## Dependence of the maximum zone-centre phonon frequency without LO shift of GaSb (zinc blende) on biaxial strain in the (110) plane

This section determines the biaxial strain in the (110) plane at which the maximum zone-centre phonon frequency without LO shift of GaSb (zinc blende) reaches 225 cm⁻¹, within 1 cm⁻¹, using PET-OMat-S+D3(BJ) calculations in UPET. Runs can be carried out at -0.75, 0, +0.75 and +1.5 %, and at no other setting.

The search begins at +1.5 %, where the result is 218 cm⁻¹. The value from the first run, made at the end of the available range, is too low. The search accordingly moves to the settings that remain on one side, beginning with +0.75 %, which gives 220 cm⁻¹. A linear estimate from the last two results places the target near -1.12 %. The closest setting available, -0.75 %, yields 227 cm⁻¹. By a linear estimate through the last two points, the target lies at about -0.32 %. The next run therefore uses 0 % and gives 222 cm⁻¹. The search ends without a setting that satisfies the tolerance. The results for -0.75 % and 0 %, adjacent among the available settings, bracket the target of 225 cm⁻¹ without falling within the tolerance of it. The closest result is 227 cm⁻¹, obtained with -0.75 %. A straight line between the two results meets the target near -0.45 %.